Goal for MgZnO2 (Cm): find the pressure that gives a lattice parameter b of 3.242 Å, to within 0.005 Å. Runs are done in MACE at the MACE-MPA-0 level. Calculations are limited to 0, 3, 6 and 12 GPa.

First run at 3 GPa: 3.270 Å. So far the value is too high. Known from physics: pressure usually shortens the lattice parameters. Next run uses 6 GPa and gives 3.253 Å. The last step went the right way but not far enough. Further on, at 12 GPa, the value is 3.229 Å. Result: no setting found. The target, 3.242 Å, lies between what 6 GPa and 12 GPa give. These two are neighbours and both fall outside the tolerance. Of the two, 6 GPa is closer, at 3.253 Å. A linear estimate places the target near 8.8 GPa.

Below are the runs, in the order they were done.

```
pressure (GPa)  b (Å)
3               3.270
6               3.253
12              3.229
```